**Which strain along [100] under uniaxial stress brings Si2GeSn (Pmma) to the set mean nearest-neighbour distance**

Goal: find the strain along [100] under uniaxial stress at which the mean nearest-neighbour distance of Si2GeSn (Pmma) reaches 2.4669 Å, within 0.0007 Å. Calculations with SevenNet-0 in SevenNet answer this. Possible settings: -0.8, 0, +0.8 and +1.6 % only.

Starting at 0 %: 2.4621 Å. Next run: +1.6 %, chosen because the value is too low and stretching a crystal usually moves its atoms apart. It gives 2.4693 Å. Following a straight line through the last two runs, about +1.07 % should hit the target. At +0.8 %, the nearest setting available, the result is 2.4656 Å. No setting meets the target of 2.4669 Å. The results of +0.8 % and +1.6 %, neighbouring settings, lie on either side of it, but neither is within the tolerance. Closest is +0.8 %, with 2.4656 Å. A straight line between the two results reaches 2.4669 Å at about +1.08 %.